We searched 9 crystals that contain carbon for a density of 10.72 g/cm³ within 0.30 g/cm³, calculating one candidate at a time with PET-MAD-S 1.6 in UPET.

Each candidate with its known mean atomic mass:

```
candidate          mean atomic mass (u)
ZrHfC2 (R-3m)                        73
Zr3Hf3C5N (P31m)                     74
Ti6WMoC2N2 (C2)                      52
Ta2C (Fd-3m)                        125
K4Cd2CS2 (P4/mmm)                    51
WSiC2 (P-4m2)                        59
NbWAsC (Pmma)                        91
ZrV5CN5 (P3m1)                       36
Ag2SeC2SN2 (Pm)                      47
```

Earlier results show that, for crystals that contain carbon, the density is mostly higher when the mean atomic mass is higher. This guides which candidate comes next. The first candidate is ZrV5CN5, with a density of 6.48 g/cm³. Since the value is too low, we pick ZrHfC2 with its higher mean atomic mass (73 u) and obtain 9.50 g/cm³. By a straight line through the last two results, the target lies at a mean atomic mass of about 88 u. The closest remaining crystal, NbWAsC (91 u), gives 10.65 g/cm³. This lies close enough to the target of 10.72 g/cm³, which makes this crystal the answer.